## Determination of the biaxial strain in the (0001) plane that sets the volume per atom of GaPO4 (P3_121)

This search looks for the biaxial strain in the (0001) plane that gives GaPO4 (P3_121) a volume per atom of 13.609 Å³, allowing 0.030 Å³. All runs are done in UPET with PET-OMat-S+D3(BJ). The available settings are restricted to 0, +1.2, +2.4 and +3.6 %.

The search starts at 0 %, which gives 12.922 Å³. The current value is too low. Since stretching a crystal usually gives it more volume, the next run moves to +2.4 %, which gives 13.384 Å³. A straight line through the two latest results gives about +3.6 %. The nearest setting that can be used is +3.6 %. It gives 13.610 Å³. The value is within the tolerance. The search ends.